## Finding the biaxial strain in the (0001) plane at which Al3InO6 (R32) reaches a target mean nearest-neighbour distance

At which biaxial strain in the (0001) plane does the mean nearest-neighbour distance of Al3InO6 (R32) reach 1.883 Å, within 0.002 Å? We answer this with PBEsol calculations in Quantum ESPRESSO. The available settings are -2, -1, 0, +1 and +2 %. Runs at any other setting are not possible.

Our first calculation is at 0 %. It yields 1.894 Å.
The last run gives a value that is too high. The next setting follows from the fact that stretching a crystal usually moves its atoms apart. It is -1 %, and it gives 1.883 Å.
We have reached the target. The setting is -1 %, and the value is 1.883 Å.